The target for MgAg (CsCl type) is a volume per atom of 15.992 Å³, within 0.100 Å³. The setting to find is the share of Mg replaced by Li, and PBE calculations in VASP are used for it. Only a fixed set of settings can be run here: 0, 25, 50, 75 and 100 %.

The search begins at 75 %, with a result of 16.796 Å³.
That is too high. One run alone does not tell which way to go, so the next is at 100 %. It gives 16.003 Å³.
Good enough. The search is finished.